The task is to find, among 14 crystals of space group P4/mmm, a crystal whose density is 11.4 g/cm³ within 0.3 g/cm³. Each candidate is calculated in turn with r2SCAN, using VASP. The known mean atomic masses of the candidates are these.

```
candidate	mean atomic mass (u)
TiTaVAl5	51.83
Sr2MgTeO6	42.31
TiAlN2	25.72
Ba4Hf5PbO15	75.56
CoNi6Pd	64.69
Ni3PtSi4	60.44
SrCaPCl	48.53
CaCdO2	46.12
Al4CoPtRu2	70.51
CsNaNb2O6	43.77
Al3Cu	36.12
CaMgH4	11.40
NaLaBiI	124.44
NbRu6Mo	99.41
```

In earlier results for crystals of space group P4/mmm, those with a higher mean atomic mass have mostly had a higher density, so we choose candidates with this in mind.

1. Starting with CaCdO2, the calculation gives 5.7 g/cm³.
2. The result is below the target. The next candidate should have a higher mean atomic mass, and NbRu6Mo, at 99.41 u, gives 11.5 g/cm³.

This crystal is therefore the one we wanted, found after two runs.